Calculations with PBEsol in VASP are used to answer one question: at which strain along [001] under uniaxial stress does SiO2 (I4_1/amd) reach a transverse strain of 0.213 %, within 0.050 %? The available settings are limited to -2, -1, +1 and +2 %. Other settings cannot be computed.

A first calculation at +1 % gives -0.234 %. Here the result is too low. Since a crystal that is stretched in one direction usually shrinks across it, we can tell where to look rather than guess. The next run uses -2 %, and it yields 0.466 %. The last two runs define a straight line. It meets the target at about -0.9 %, so we take the nearest setting, -1 %. The result is 0.234 %. We are now within the tolerance, and the search is complete.

Here are all the runs from this text, set out in order. The first row is the first run made.

| strain (%) | transverse strain (%) |
|---|---|
| 1 | -0.234 |
| -2 | 0.466 |
| -1 | 0.234 |